Finding the pressure that gives K2ZrMoO6 (P4/mmm) a chosen lattice parameter c

We want to find the pressure at which K2ZrMoO6 (P4/mmm) has a lattice parameter c of 8.00 Å, give or take 0.01 Å. To do so, we run calculations with r2SCAN in VASP 6.6.1. The calculations can only be carried out at a fixed set of settings, namely 0, 2, 4, 6 and 8 GPa.

At 0 GPa, the starting point, the result is 8.14 Å. The value so far is too high. Since pressure usually shortens the lattice parameters, the next setting to try is 2 GPa, on the side this points to. It gives 8.10 Å.

The result has moved toward the target but has not reached it, so we continue to 4 GPa and get 8.07 Å. Drawing a straight line through the two most recent results points to about 8.7 GPa. We take the closest setting, 8 GPa, and get 8.00 Å. With this, the target of 8.00 Å is met within the tolerance, and no further runs are needed.